Which of 16 crystals that contain vanadium has a formation energy of -0.221 eV/atom, within 0.030 eV/atom? Candidates were calculated one at a time with SevenNet-l3i5 in SevenNet. The table below lists the volume per atom of each candidate, taken from earlier calculations.

| candidate | structure | volume per atom (Å³) |
|---|---|---|
| ZrVC2 | P4/nmm | 11.223 |
| Ti2TaVSi8 | C222 | 13.890 |
| VRuCN | P3m1 | 9.729 |
| VNiAs | half-Heusler | 14.977 |
| VSiGe | F222 | 13.842 |
| Ti4V2MoN7 | R3m | 9.482 |
| TiVMn2B2 | Fmm2 | 9.909 |
| V12Al3Sn | Fm-3 | 14.380 |
| VAlGe | Fdd2 | 14.558 |
| VCd2Ge | P4/mmm | 18.475 |
| HfV2MoN4 | P2/m | 9.971 |
| V4Co2Ni2Si3Ge | Fmm2 | 13.688 |
| ZrVWC2 | R3m | 12.486 |
| V2WCN2 | Pm | 10.070 |
| Nb3VCN3 | P3m1 | 10.686 |
| Ta4VC5 | R-3m | 10.845 |

Among crystals that contain vanadium, earlier results had shown that the formation energy was mostly higher where the volume per atom was larger. The candidates were picked with this in mind.

V2WCN2 came first and gave a formation energy of -0.507 eV/atom.

Too low, so the search moved to a larger volume per atom, choosing ZrVWC2 at 12.486 Å³. It gave -0.402 eV/atom.

This was too low, so a crystal with a larger volume per atom came next: V4Co2Ni2Si3Ge, whose volume per atom was 13.688 Å³. It gave -0.376 eV/atom.

The result was too low. Next came VAlGe, with a larger volume per atom of 14.558 Å³, which gave -0.306 eV/atom.

A linear estimate from the last two results pointed to a volume per atom of about 15.614 Å³. The nearest remaining candidate was VNiAs (14.977 Å³), which gave -0.238 eV/atom.

The crystal sought had been found, after five runs.